## A screen of crystals that contain nickel for a target longitudinal speed of sound

Using r2SCAN in the unnamed plane-wave code, we went through 10 crystals that contain nickel one candidate at a time, looking for one with a longitudinal speed of sound of 7.1 km/s, within 0.1 km/s. The mean nearest-neighbour distance of each candidate is known from earlier calculations and is listed below.

```
candidate      structure  mean nearest-neighbour distance (Å)
NiCu2Ag           P4/mmm                                2.596
Ni2BC               Amm2                                1.802
NiAgIr2           P4/mmm                                2.661
Co2Ni4Pt3           C2/m                                2.521
Li2NiO2             Immm                                1.900
HfNi2        cubic Laves                                2.567
NiSi2           fluorite                                2.331
NiPtAs4           P2_1/c                                2.414
AlNiRh              P3m1                                2.466
Ti4NiPt3Ge4        P-43m                                2.494
```

We are guided by earlier results for crystals that contain nickel, in which a larger mean nearest-neighbour distance mostly came with a lower longitudinal speed of sound. We begin with AlNiRh, whose longitudinal speed of sound comes out at 6.2 km/s. Being below the target, this calls for a candidate with a smaller mean nearest-neighbour distance. NiSi2, at 2.331 Å, gives 7.1 km/s. This meets the target of 7.1 km/s within the tolerance, so the search ends with this crystal.